# Change in volume per atom across point defects in crystals that contain nitrogen: a screening study

The question is which of 9 point defects in crystals that contain nitrogen has a change in volume per atom of 1.35 %, within 0.10 %. The change in volume per atom is calculated for one candidate at a time with PET-MAD-S 1.6 in UPET 0.3.1. Listed below is the distance to the site's neighbours of every candidate, as obtained in earlier calculations.

| candidate | crystal structure | defect | mean distance to neighbours (Å) |
|---|---|---|---|
| YSc2N3 | C2/c | 16.7% C | 2.35 |
| Ti2NbN3 | I4/mmm | Mo-doped, cell of 30 atoms | 2.17 |
| HfTi2CN2 | P3m1 | 25% P | 2.56 |
| Hf2CN | R-3m | 6.25% P | 2.43 |
| ScAl2InN4 | R3m | Hg-doped, cell of 32 atoms | 2.36 |
| Ti2CN | I4_1/amd | 25% B | 2.17 |
| Nb2WCN2 | P3m1 | Cl-doped, cell of 24 atoms | 2.38 |
| Al5GaN6 | Cm | 8.33% O | 1.95 |
| ZrTaN2 | P-6m2 | Hf-doped, cell of 36 atoms | 2.26 |

Among point defects in crystals that contain nitrogen, a larger distance to the site's neighbours has mostly gone with a larger change in volume per atom in earlier results. The choice of candidates follows this trend.

The search opens with Mo-doped Ti2NbN3, which gives -0.59 %.

The value lies below the target, so the search turns to a larger distance to the site's neighbours and takes Hf-doped ZrTaN2, at 2.26 Å. This gives -0.23 %.

Since the result is below the target, the next candidate has a larger distance to the site's neighbours. The choice is Hg-doped ScAl2InN4 (2.36 Å), which gives 0.70 %.

According to a straight line through the last two points, a distance to the site's neighbours of about 2.43 Å should meet the target. The closest remaining choice, Hf2CN with 6.25% P at 2.43 Å, gives 1.41 %.

This crystal is the one the search was looking for, found after four runs.